The share of Si replaced by Sn at which SiGe (wurtzite) has a density of 5.524 g/cm³ (tolerance 0.070 g/cm³) is determined from a series of PBEsol calculations with the unnamed code. Calculations are available only at 0, 33.3, 50, 83.3 and 100 %.

The search begins at 50 % with a result of 4.946 g/cm³. Too low, and with a single point the direction is undetermined. A second run at 100 % yields 5.566 g/cm³. This is within the tolerance of the target, and the search ends.